The aim is to find the thickness of a film with (001) faces at which KCl (rock salt) has a minimum direct gap of 7.031 eV, within 0.005 eV. Method: PBE0@PBE in GPAW. Structures had been relaxed with PBEsol before these calculations. The available settings are 6.2, 9.4, 12.5 and 15.6 Å, and no others can be run.

At 15.6 Å the result is 7.051 eV. Starting at the extreme setting left a value that is too high. Every remaining setting lies on one side. The next run uses 9.4 Å and gives 6.987 eV. The target lies between the results at 9.4 Å and 15.6 Å. The next run, at 12.5 Å between them, gives 7.029 eV. That result is close enough to 7.031 eV. The search stops after three runs.